Locating the pressure that yields a desired volume per atom for ZnPtO3 (Cmcm)

This section locates the pressure at which the calculated volume per atom of ZnPtO3 (Cmcm) equals 10.09 Å³, within 0.02 Å³. All runs use r2SCAN in VASP. No setting other than 0, 2, 4 and 6 GPa can be sampled.

At 0 GPa, the initial calculation yields 10.33 Å³. The value obtained so far is too high. It is known that pressure lowers the volume per atom, so the search moves to 4 GPa and obtains 10.10 Å³. With 10.10 Å³ at 4 GPa, the target is reached. In total, two runs were needed.